**Looking through crystals of space group I-4 for a given Debye temperature**

I want to find which of 9 crystals of space group I-4 has a Debye temperature of 228 K, within 4 K. I calculate the Debye temperature one candidate at a time with PET-OMAD-S in UPET.

Below are the candidates with their known mean atomic mass.

| candidate | mean atomic mass (u) |
|---|---|
| AgAuHgSiTe4 | 130.49 |
| LiGa2AgTe4 | 95.58 |
| Ga2CdS4 | 54.30 |
| Ga2CdTe4 | 108.89 |
| AlGaCu2Se4 | 67.46 |
| BaW2PbO8 | 70.02 |
| Al2HgTe4 | 109.28 |
| AlGaCdTe4 | 102.79 |
| Ga2CdSe4 | 81.11 |

The choice is guided by earlier results for crystals of space group I-4, where a higher mean atomic mass has mostly come with a lower Debye temperature.

The first candidate is Ga2CdSe4, and its Debye temperature comes out as 218 K. To bring the value up I go to a lower mean atomic mass: BaW2PbO8 at 70.02 u gives 231 K. This is the crystal I was looking for.